To find the thickness of a hydrogen-capped film with (001) faces that brings the ionisation energy of SiGe (Pmma) to 5.3 eV within 0.1 eV, a series of PBEsol calculations was run in VASP. Structural relaxation had been carried out in advance with PBE. Calculations are, however, available only at 5.6, 11.2, 16.8 and 22.4 Å, so the answer must be drawn from these settings alone.

We begin at 22.4 Å, which gives 4.5 eV. 16.8 Å is taken next, because the first run, made at the outermost setting, returned a value that was too low and so left only one direction open. The value at 16.8 Å is 4.6 eV. The direction was correct and the distance insufficient. A run at 11.2 Å, further along, gives 4.8 eV. Continuing in the same direction to 5.6 Å, one obtains 5.3 eV. The result lies within the tolerance, so no further runs are needed.